Search for a target minimum direct gap among crystals of two elements

Calculations with mBJ in VASP, carried out for one candidate at a time, are used to find which of 9 crystals of two elements has a minimum direct gap of 4.63 eV within 0.10 eV. All structures had been relaxed with PBEsol prior to the calculations reported here. For each candidate, the mean atomic mass is available in advance:

| candidate | structure | mean atomic mass (u) |
|---|---|---|
| HgS | P6_3mc | 116.3 |
| Sn3N4 | Fd-3m | 58.9 |
| GaP | wurtzite | 50.3 |
| Ge3N4 | I-43d | 39.1 |
| SiO2 | P3_221 | 20.0 |
| BAs | zinc blende | 42.9 |
| CO2 | P6_3/mmc | 14.7 |
| ZrO2 | rutile | 41.1 |
| MgSe | zinc blende | 51.6 |

In earlier work on crystals of two elements, crystals with a higher mean atomic mass were mostly found to have a smaller minimum direct gap. The search uses this tendency to select candidates.

The search begins with HgS, whose minimum direct gap comes out as 0.70 eV. As the result falls short of the target, the next candidate has a lower mean atomic mass. This is MgSe, at 51.6 u, which gives 4.05 eV. Joining the two latest results by a straight line gives a mean atomic mass of roughly 40.4 u for the target. Among those left, ZrO2 (41.1 u) is nearest, and its result is 4.60 eV. With its result inside the tolerance, this crystal is the one sought, and no further candidates are examined.